### Finding a target density of states near the Fermi level among crystals of space group C2/m

To find which of 9 crystals of space group C2/m reaches a density of states near the Fermi level of 0.43 states/eV per atom within 0.01 states/eV per atom, the density of states near the Fermi level is calculated for one candidate after another with WC in FLEUR MaX-R8.1. The crystal structures had been relaxed beforehand with r2SCAN. Known values of mean atomic mass for the candidates:

| candidate | mean atomic mass (u) |
|---|---|
| Ni3Sn4 | 92.99 |
| Al3Cu | 36.12 |
| Hf4ZnPt | 162.40 |
| InAg | 111.34 |
| MgHf4Pt | 155.56 |
| Zr3HfN4 | 63.52 |
| Ta2NbW2C5 | 88.25 |
| Ta2Nb4C3 | 85.51 |
| NiCu5 | 62.74 |

In earlier results for crystals of space group C2/m, the density of states near the Fermi level is mostly higher when the mean atomic mass is higher. This is used to choose the next candidate.

Run 1 is Al3Cu. Its density of states near the Fermi level is 0.35 states/eV per atom. Too low. The next choice is NiCu5, whose mean atomic mass is higher at 62.74 u. It yields 0.42 states/eV per atom. It matches the target of 0.43 states/eV per atom. Search complete after two runs.